### Screening crystals of space group P4/mmm for a target shear modulus

Here is how I searched 11 crystals of space group P4/mmm for a shear modulus of 72.6 GPa, within 2.0 GPa. The runs used MACE-MPA-0 in MACE 0.3.16, one candidate at a time.

These are the mean nearest-neighbour distances from earlier calculations, one per candidate.

| candidate | mean nearest-neighbour distance (Å) |
|---|---|
| ZrPbSeO2 | 2.4144 |
| TiRuPb2O6 | 2.1439 |
| FeCo2Ni | 2.5051 |
| YMgNO | 2.2616 |
| CoRuSi2 | 2.4481 |
| LaMg2Mn | 2.9764 |
| Sr2ZrRuO6 | 2.1818 |
| Au6PdPt | 2.9051 |
| GaCo6PdN2 | 2.0091 |
| Nb2FeRu | 2.6922 |
| BaTiAl2O6 | 2.0013 |

Earlier results for crystals of space group P4/mmm show that those with a larger mean nearest-neighbour distance mostly have a lower shear modulus. I used that to pick the next candidate.

The first run was for BaTiAl2O6. It gave a shear modulus of 81.1 GPa. The value was too high, so the next candidate needed a larger mean nearest-neighbour distance. TiRuPb2O6 has 2.1439 Å. Its result was 66.8 GPa. A straight line through the two latest results hits the target at a mean nearest-neighbour distance of about 2.0861 Å. The best match left is GaCo6PdN2, at 2.0091 Å, and it gave 73.7 GPa. That matches 72.6 GPa within the tolerance. This is the one. It took three runs.